It was to be determined at which biaxial strain in the (001) plane the strain normal to the plane of AuPdSn8 (C222) comes to 0.9 % within 0.2 %. Calculations were performed with VASP 6.6.1 at the PBE level. The accessible settings are restricted to -2, -1, +1 and +2 %, and no runs are possible at any other value.

At -2 %, a value of 1.6 % was obtained in the first run. A value that is too high has been obtained up to this point. Since a crystal that is stretched in a plane usually gets thinner across it, the setting +1 % is selected next, and the result is -0.9 %. According to a straight line through the last two runs, the target lies at about -1.2 %. The closest setting available, -1 %, gave 0.8 %. The tolerance is met, and the search is concluded with three runs in total.